**Finding the share of Sb replaced by P that gives GaSb (zinc blende) a chosen volume per atom**

At which share of Sb replaced by P does the volume per atom of GaSb (zinc blende) reach 20.673 Å³, within 0.500 Å³? This section answers the question with PBE+D3 calculations in CP2K. The runs can only be made at the following settings: 0, 25, 50, 75 and 100 %.

At 0 %, the first run gives a value of 29.745 Å³. The first run was made at an extreme setting, and the result was above the target. This leaves settings on one side only. We therefore try 25 % next and obtain 27.255 Å³.

A straight line through the last two runs reaches the target at about 91 %. The nearest available setting is 100 %, which gives 20.665 Å³. This is within the tolerance, so the search ends after three runs.

The following table shows each of the runs described above, in chronological order.

| share replaced (%) | volume per atom (Å³) |
|---|---|
| 0 | 29.745 |
| 25 | 27.255 |
| 100 | 20.665 |